Finding the pressure that gives PbSe (rock salt) a chosen Young's modulus

Using PBE in Quantum ESPRESSO, we look for the pressure at which PbSe (rock salt) has a Young's modulus of 75.7 GPa, give or take 0.8 GPa. The available settings are 0, 2, 4 and 6 GPa. Calculations at any other setting cannot be requested.

Our first setting is 0 GPa. The result is 68.9 GPa.

The first run used the setting at one end of the available range, and its result was too low. That leaves only the settings on one side, so the workflow moves on to 2 GPa, which gives 75.5 GPa. The result is within the tolerance, which ends the search.